The biaxial strain in the (0001) plane at which TaNbC2 (P-6m2) reaches a target volume per atom

We look for the biaxial strain in the (0001) plane that brings the volume per atom of TaNbC2 (P-6m2) to 11.188 Å³ within 0.020 Å³, using LDA in VASP. Runs are possible at -2.4, -1.6, -0.8 and 0 %, and at no other setting.

At −0.8 %, the first calculation yields 11.033 Å³. The current result is too low. We use the fact that stretching a crystal usually gives it more volume and choose 0 % as the next setting. This run gives 11.185 Å³. We accept this result, since it falls within the tolerance around the target 11.188 Å³. The search ends after two runs.